The aim is to find the biaxial strain in the (0001) plane that gives SiPbP2 (R3m) an in-plane stress of 0.913 GPa, to within 0.200 GPa. We run calculations with PET-MAD-S 1.6+D3(BJ) in UPET to find it. The runs are limited to -1.6, -0.8, +0.8 and +1.6 %.

We start at -1.6 %. The result is -2.073 GPa. It is known that more stretching needs more tensile stress. The current value is too low, so the next setting was -0.8 %. This run gave -1.048 GPa. A straight line through the last two runs reaches the target at about +0.73 %. The nearest setting we can use is +0.8 %. It gives 0.872 GPa. This result is within the tolerance. The search took three runs in total.